Matching a chosen shear modulus within crystals that contain strontium

Of 13 crystals that contain strontium, one is sought whose shear modulus is 12 GPa, within 2 GPa. Runs use MACE-MPA-0 in MACE, one candidate after another. From earlier calculations, the candidates have the following values of mean nearest-neighbour distance.

| candidate | mean nearest-neighbour distance (Å) |
|---|---|
| SrSi2Sn2 (P-3m1) | 2.82 |
| SrGe2PbO6 (R-3m) | 2.10 |
| Sr3NbRu2O9 (Cmmm) | 2.16 |
| SrCaTeS (R3m) | 3.04 |
| SrCaZr2Nb4O16 (C2) | 1.98 |
| SrLi4Se2I2 (P4/mmm) | 2.73 |
| Sr2NbAgO6 (Fm-3m) | 2.19 |
| BaSr3Sb2O (I4mm) | 2.93 |
| Sr4CoCuN4 (C2/m) | 2.09 |
| SrCaAu4O8 (I-4) | 2.11 |
| SrCaAg4O4 (C2) | 2.15 |
| Sr2AlO4 (I4/mmm) | 2.12 |
| Ba3SrBiSb (Pmmm) | 3.60 |

For crystals that contain strontium, earlier results link a larger mean nearest-neighbour distance with a lower shear modulus in most cases. That trend steers the choice of candidate.

The search starts with Sr4CoCuN4, whose shear modulus comes out at 29 GPa. Since the value is too high, Sr3NbRu2O9 is chosen for its larger mean nearest-neighbour distance of 2.16 Å. Its result is 60 GPa. Against the rule of thumb, Sr3NbRu2O9 ends up further from the target. Clearly mean nearest-neighbour distance is not the only factor. The search goes on. Since the value is too high, SrCaTeS is chosen for its larger mean nearest-neighbour distance of 3.04 Å. Its result is 26 GPa. That is too high, so next comes a crystal with a larger mean nearest-neighbour distance: Ba3SrBiSb, at 3.60 Å. It gives 12 GPa. Having found the crystal that meets the target, the search stops after four runs.